Goal: find the biaxial strain in the (001) plane at which the in-plane stress of HfTiCN (P4/mmm) is -16.6 GPa, give or take 1.0 GPa. The calculations are done with PBEsol in Quantum ESPRESSO. Runs can only be done at the following settings: -2, -1, +1 and +2 %.

We start at -1 % and get -7.5 GPa. Given that more stretching needs more tensile stress, and with the last value too high, the search moves on to -2 %. That run gives -16.1 GPa. With that, the result is inside the tolerance and no further runs are needed.